## Selecting from crystals that contain magnesium by bulk modulus

Search over 8 crystals that contain magnesium for a bulk modulus of 162.7 GPa, within 2.0 GPa. One SevenNet-l3i5 calculation per candidate, run in SevenNet.

From earlier calculations, the mean nearest-neighbour distance of each candidate is known:

| candidate | structure | mean nearest-neighbour distance (Å) |
|---|---|---|
| MgZn2Cd2HgO6 | Cm | 2.076 |
| MgAl2Se4 | spinel | 2.573 |
| MgZnGe4O10 | Amm2 | 1.884 |
| MgZnCd2Hg2O6 | Cm | 2.100 |
| MgZn2Cd3Te6 | P31m | 2.762 |
| LuMgScGe2 | Cmmm | 2.711 |
| MgPbSb4O12 | P-31m | 2.060 |
| Mg2Hg3S5 | Imm2 | 2.509 |

The choice of candidates follows a trend seen earlier for crystals that contain magnesium. Those with a larger mean nearest-neighbour distance mostly have a lower bulk modulus.

MgAl2Se4 is calculated first and gives 64.9 GPa.

Below target. Next is MgZnGe4O10, with a smaller mean nearest-neighbour distance of 1.884 Å: 161.9 GPa.

This crystal meets the target within the tolerance. The search stops here.